The pressure that gives ZrTi (CsCl type) a chosen lattice parameter a

At what pressure does the lattice parameter a of ZrTi (CsCl type) come to 3.357 Å, within a tolerance of 0.007 Å? Calculations with PET-OMat-S in UPET are used to find out. Calculations for this entry are available only at 0, 5, 10 and 15 GPa.

The opening run is made at 10 GPa and comes out at 3.312 Å. Given that pressure usually shortens the lattice parameters, a result that is too low calls for a move toward 0 GPa. The run there gives 3.420 Å. By a linear estimate from the last two runs, the target should lie near 5.8 GPa. Using the closest available setting, 5 GPa, gives 3.360 Å. The target of 3.357 Å is met at 5 GPa, where the value is 3.360 Å, after three runs in total.